BP (P-6m2): locating the biaxial strain in the (0001) plane that yields a chosen minimum direct gap

The aim is to find the biaxial strain in the (0001) plane that brings the minimum direct gap of BP (P-6m2) to 0.962 eV, within a tolerance of 0.005 eV. The calculations are carried out with r2SCAN in Quantum ESPRESSO 7.5. The structures used here are those obtained from a relaxation with rev-vdW-DF2. Calculations could be carried out only at the following settings: -2, -1, 0, +1 and +2 %.

A first calculation was made at +1 %. It gave 1.013 eV. As the value is too high and the direction is not yet known, a second point was calculated at 0 %. The result was 0.987 eV.

A linear estimate from the last two results places the target near -1.0 %. The run at -1 %, the closest setting available, gave 0.959 eV. The target is thus met within the tolerance, and the search concludes.

The following table lists the runs in the order of their execution.

| strain (%) | minimum direct gap (eV) |
|---|---|
| 1 | 1.013 |
| 0 | 0.987 |
| -1 | 0.959 |